At what biaxial strain in the (001) plane does the band gap of Ba2HfTiO6 (Fm-3m) come to 3.68 eV, within 0.01 eV? I answered this with HSE06 calculations in VASP 6.6.1. Before these calculations, the structures were relaxed using a different method, PBE. Only a fixed set of settings was available for the calculations, namely -1.2, 0, +1.2 and +2.4 %, so the answer has to be one of these.

Starting at 0 % gives a value of 3.89 eV.

This is too high. One result is not enough to tell which way to move, so a second run was done at +2.4 %, and it gives 3.68 eV. With 3.68 eV at +2.4 %, the target is met, and two runs were needed altogether.